## Adjustment of volume per atom to reach a chosen pressure for Cr (diamond)

The aim is to find the volume per atom that brings the pressure of Cr (diamond) to −3.7 GPa within 1.0 GPa, using PBEsol calculations performed in VASP 6.6.1. The available runs are restricted to the settings 13.859, 15.119, 16.378, 17.008 and 17.638 Å³.

The search starts at 17.638 Å³, where the result is −10.4 GPa. As the current value is too low and a smaller volume means a higher pressure, the search moves to 17.008 Å³. The result there is −7.5 GPa.

A straight line through the last two runs reaches the target at about 16.18 Å³. The nearest available setting is 16.378 Å³, which gives −4.0 GPa. This meets the target within the tolerance, and the search is concluded.